To pin down the strain along [1-100] under uniaxial stress at which Si4SnC5 (P3m1) had a density of 4.18 g/cm³, within 0.01 g/cm³, a series of PBEsol runs was made in VASP. Only a fixed set of settings was available for the simulations: 0, +1, +2 and +3 %.

The initial run was made at +1 % and gave 4.21 g/cm³. With the current value too high, the search drew on a basic fact: stretching a crystal usually lowers its density. Following it, the next run was made at +2 % and gave 4.18 g/cm³. That settled it. The result lay within the tolerance, and two runs had been enough.